## Target volume per atom for ZrHfNbN3 (I4mm): search over biaxial strain in the (001) plane

At which biaxial strain in the (001) plane does the volume per atom of ZrHfNbN3 (I4mm) reach 11.746 Å³, within 0.020 Å³? Calculations with PET-MAD-S 1.6 in UPET answer this. Only the settings -0.8, 0, +0.8 and +1.6 % are available for runs.

A first run at 0 % yields 11.594 Å³.
It is known that stretching a crystal usually gives it more volume. As the value so far is too low, +1.6 % is chosen next and yields 11.893 Å³.
Drawing a straight line through the last two runs puts the target at about +0.81 %. The run at +0.8 %, nearest to it, gives 11.744 Å³.
With this result inside the tolerance, the search for 11.746 Å³ is complete.